**A screen of crystals of space group Pm for a chosen minimum direct gap**

The task is to find, among 14 crystals of space group Pm, a crystal with a minimum direct gap of 3.9 eV, within 0.1 eV. Each candidate is calculated in turn with PBE in VASP 6.6.1. For each candidate, the volume per atom is known from earlier calculations and appears below.

```
candidate     volume per atom (Å³)
CsLaAl2As2                  35.114
ZrTi3O8                     18.019
Mg3Zn4CdSe8                 25.613
KLaAl2As2                   32.066
RbLaAl2As2                  33.533
ScAl7N8                     11.100
HfSi4GeN8                   11.980
Zr2SbAs3S12                 30.563
AlGa2BP4                    18.343
Zn8SeS7                     20.606
V3Sb3N8                     17.189
YScGaN3                     12.282
Al7BN8                      10.049
Lu2AlGaIn2N6                11.884
```

Among crystals of space group Pm, a larger volume per atom has mostly gone with a smaller minimum direct gap in earlier results, which helps us decide what to try.

Our first calculation is for Zn8SeS7, and it gives a minimum direct gap of 1.8 eV.

The value falls short, so we look for a smaller volume per atom. Al7BN8 has 10.049 Å³ and gives 3.9 eV.

With this result within the tolerance, we have found our crystal after two runs in total.